Finding the share of P replaced by As that gives Ga2InP3 (Cm) a wanted formation energy

Question: what share of P replaced by As gives Ga2InP3 (Cm) a formation energy of -0.3101 eV/atom, within 0.0020 eV/atom? Runs at several settings with SevenNet-l3i5 in SevenNet 0.13.0 answer it. Possible runs are restricted to the settings 0, 16.7, 50, 83.3 and 100 %.

Starting at 100 %, the value comes out as -0.3012 eV/atom. First run: extreme setting, value too high. Only the settings on one side remain, so 83.3 % comes next. Result: -0.3099 eV/atom. Since this lies within the tolerance, the setting is accepted and the search ends.